## Which of the crystals of three elements has the effective hole mass I want?

I look for an effective hole mass of 3.108 mₑ, within 0.090 mₑ, among 16 crystals of three elements. The calculations are done with r2SCAN in VASP 6.6.1, one crystal at a time. Earlier calculations give me the band gap for each candidate, as follows.

| candidate | band gap (eV) |
|---|---|
| AlInS3 (Cm) | 2.0 |
| AlIn5P6 (Pmm2) | 1.4 |
| Ag2WO4 (spinel) | 2.0 |
| LiInC (half-Heusler) | 0.3 |
| Hf2SN2 (P-3m1) | 1.2 |
| CdSnP2 (P-4m2) | 0.3 |
| WPbO5 (Pm) | 1.2 |
| Sr3Si2Sb4 (C2/c) | 0.8 |
| ZrPb2O6 (P-3m1) | 0.4 |
| ZnPbS2 (R3m) | 1.2 |
| ScTaO4 (Pc) | 3.5 |
| TiSiC2 (Pmc2_1) | 0.8 |
| ZrTi3O8 (P2) | 3.2 |
| Cd5Te4Se (Imm2) | 1.0 |
| Sc2SnTe4 (I-4m2) | 0.5 |
| Ge5Te4S (Cm) | 0.6 |

Among crystals of three elements, a larger band gap has mostly gone with a larger effective hole mass in earlier results, so I let that steer the search.

Starting with Sc2SnTe4, I get 0.444 mₑ. Since the value lies below the target, I choose a crystal with a larger band gap. This is ZrTi3O8 (3.2 eV), which gives 2.158 mₑ. Too low, then. I move to ScTaO4, whose band gap is larger at 3.5 eV, and get 3.170 mₑ. That is within the tolerance, so this is the crystal I was looking for.